Selection of a crystal by formation energy from crystals of space group Cm

Which of 10 crystals of space group Cm comes to a formation energy of -0.4589 eV/atom, within 0.0700 eV/atom, was determined through successive PBEsol calculations in the unnamed code, one candidate per run.

The volume per atom of each candidate is known from earlier calculations and is listed in the following table.

| candidate | volume per atom (Å³) |
|---|---|
| W2MoSi4Ge2 | 13.8 |
| In4Ni3Cu2Ag2Pd5 | 14.9 |
| Zn2AlAgS3O | 17.7 |
| ZnBe2CdTe2Se2 | 23.3 |
| Hf6Co3NiSi6 | 14.8 |
| Zr3HfTi2N6 | 11.0 |
| Ag2Bi2Te3S3 | 28.0 |
| NbGa2SbO8 | 12.5 |
| ZnCu2SnSe3S | 21.8 |
| HgCdTe2 | 34.3 |

For crystals of space group Cm, earlier calculations indicate that the formation energy is mostly higher where the volume per atom is larger. The search made use of this.

The search begins with Hf6Co3NiSi6, which gives -0.9194 eV/atom. As the value is below the target, ZnCu2SnSe3S is chosen next for its larger volume per atom of 21.8 Å³, and it gives -0.3930 eV/atom. This crystal is therefore the one that was sought, and the search ended there.